The strain along [110] under uniaxial stress at which the volume per atom of Si2GeSn (P-4m2) attains 24.80 Å³, within 0.02 Å³, was located by means of PBE calculations in GPAW 26.7.0. Runs are available at -1.6, -0.8, 0, +0.8 and +1.6 % and at no other settings.

The first run was performed at +1.6 % and gave 25.08 Å³. It is known that stretching a crystal usually gives it more volume. With the current value too high, the search moved to +0.8 %, where the result was 24.99 Å³.

A linear estimate based on the last two runs places the target near −0.89 %. We therefore calculated at −0.8 %, the closest available setting, and obtained 24.81 Å³. With this value inside the tolerance, the search was concluded.